Dependence of the density of ScGaN2 (P3m1) on the pressure

This section determines the pressure that brings the density of ScGaN2 (P3m1) to 4.643 g/cm³, to within 0.008 g/cm³, using PET-MAD-S 1.6 as implemented in UPET 0.3.1. Calculations are available only at the settings 0, 1.5, 3 and 6 GPa.

At 0 GPa, the first calculation yields 4.602 g/cm³. At this stage the value was too low. It is known that pressure raises the density. The search therefore turned to 3 GPa, and the result was 4.689 g/cm³. A linear estimate from the last two results places the target near 1.4 GPa. The closest setting that can be used is 1.5 GPa, and it yields 4.646 g/cm³. Since this value is within the tolerance of the target value, no further runs are needed.